### Screening crystals of space group P4/mmm for a chosen elastic constant C44

Our goal is to find, among 15 crystals of space group P4/mmm, a crystal with an elastic constant C44 of 17.9 GPa, to within 4.0 GPa. The elastic constant C44 is calculated with SevenNet-l3i5 in SevenNet, one candidate at a time.

We start from what earlier calculations tell us about the volume per atom of each candidate:

```
candidate   volume per atom (Å³)
Ba2TaAlO6                   13.3
ZnAlW2                      15.2
Ca6SiGeO2                   21.2
Sr2NbPO6                    12.6
Fe3Pt2                      13.5
NaLaTi2O6                   12.0
CaHf2SnO6                   14.0
TaNb4Mo5                    17.0
CdPbSeS                     25.6
Ba3ZnP2O                    31.2
Sr3Fe2CoO6                  14.3
SrCaFe2O6                   11.6
Mn2CoPt                     13.7
Ni3RuSi8                    13.8
Fe7Pd6Pt                    14.1
```

To choose the next candidate, we lean on earlier results for crystals of space group P4/mmm, which show that those with a larger volume per atom mostly have a lower elastic constant C44.

We start with Sr3Fe2CoO6, and its elastic constant C44 comes out as 33.3 GPa. The result exceeds the target. The next choice, TaNb4Mo5, has a larger volume per atom of 17.0 Å³ and gives 41.4 GPa. That went the wrong way: TaNb4Mo5 took us away from the target. The volume per atom is only a rough guide. As the value was too high, I moved to Ca6SiGeO2, whose volume per atom of 21.2 Å³ is larger. It gave 37.9 GPa. Too high. CdPbSeS, whose volume per atom is 25.6 Å³, is larger in volume per atom and gives 18.7 GPa. That matches the target of 17.9 GPa, and we can stop after four runs.